## Tuning the maximum zone-centre phonon frequency without LO shift of WS2 (P6_3/mmc) through the biaxial strain in the (0001) plane

I looked for the biaxial strain in the (0001) plane at which WS2 (P6_3/mmc) has a maximum zone-centre phonon frequency without LO shift of 444.6 cm⁻¹, within 1.0 cm⁻¹. The runs used PBE+D3(BJ) in GPAW. We can only run it at -2.4, -1.2, 0, +1.2 and +2.4 %.

The starting point was 0 %, which gave 439.6 cm⁻¹. That was below the target, and one run can't show the direction. A second run at +2.4 % gave 427.7 cm⁻¹. A straight line through the two latest results hits the target near -1.0 %. The nearest setting is -1.2 %, and there the result was 445.2 cm⁻¹. This lies within the tolerance of the target. The search took three runs.